The aim is a Fermi velocity of 8.216 ×10⁵ m/s for ZrHfN2 (R-3m), within 0.010 ×10⁵ m/s, by changing the biaxial strain in the (0001) plane. Each setting was calculated with PW91, using SIESTA. One thing to be aware of is that the setting cannot be varied freely. Runs are possible at -2.25, -1.5, -0.75 and 0 % and at no other values.

Starting at -0.75 %, the value is 8.409 ×10⁵ m/s. Too high so far. To see which way the value moves, a second run was made at -2.25 %, with the result 8.213 ×10⁵ m/s. That is within the tolerance, so the search stops here. An interpolation between the runs puts exactly 8.216 ×10⁵ m/s at about -2.227 %.